Pressure needed for a target lattice parameter a in HfAu2 (I4/mmm)

The question is which pressure brings the lattice parameter a of HfAu2 (I4/mmm) to 3.506 Å, within 0.004 Å. It is answered with SevenNet-l3i5 in SevenNet. Values are available at 0, 3, 6 and 9 GPa. Other settings have no entries.

The first run, at 0 GPa, gives 3.590 Å.

The last value was too high. It is known that pressure usually shortens the lattice parameters. The next run therefore uses 6 GPa, and the result is 3.529 Å.

A linear estimate from the last two runs gives about 8.3 GPa. We run at the nearest setting, 9 GPa, and get 3.504 Å.

The target is met within the tolerance. The search ends after three runs.